For Ga3Se3N (P-62m), the pressure is sought at which the mean nearest-neighbour distance equals 2.0499 Å within a tolerance of 0.0008 Å. The calculations are done with PET-OMat-S+D3(BJ) in UPET 0.3.1. The settings for which runs can be made are limited to 0, 1.5, 3 and 4.5 GPa. Values between or beyond these cannot be calculated.

The initial calculation at 0 GPa yields 2.0582 Å. The current value is too high. It is known that pressure usually brings the atoms closer together, so the search continues with 3 GPa, which yields 2.0447 Å. A linear estimate from the last two results places the target at about 1.8 GPa. The closest setting available, 1.5 GPa, gives 2.0504 Å. This result is acceptable within the tolerance, which ends the search.